### Screening crystals of four elements for a target band gap

The candidates are 11 crystals of four elements. The goal is a band gap of 1.695 eV, within 0.070 eV. Each candidate is calculated separately with PBEsol in GPAW.

For each candidate, the mean nearest-neighbour distance is already known from earlier calculations. The table shows these values.

```
candidate,structure,mean nearest-neighbour distance (Å)
HfMoPbO6,F-43m,2.02
Zn2GaAgS4,Pmn2_1,2.33
Pd3Pt2IrGe3,Pm,2.48
CsRbPt3S4,Fmm2,2.62
WSnTe2S2,Imm2,2.55
HfTi2GeO8,Pmm2,1.94
Zn3Ag3GeSn,Pm,2.71
Cd4Hg2Se5S,P3m1,2.61
MgTiCo6C2,P4/mmm,2.01
SrSc2TiO6,P4/mmm,2.12
TaNbP2O8,Pm,1.80
```

Among crystals of four elements, a larger mean nearest-neighbour distance mostly goes with a smaller band gap. The search uses this to choose the next candidate.

1. The search starts with MgTiCo6C2. The result is 0.000 eV.
2. The target is higher than this result. The next choice is TaNbP2O8, whose mean nearest-neighbour distance is smaller, at 1.80 Å. It gives 1.656 eV.

The sought crystal has been found. No further candidates are checked.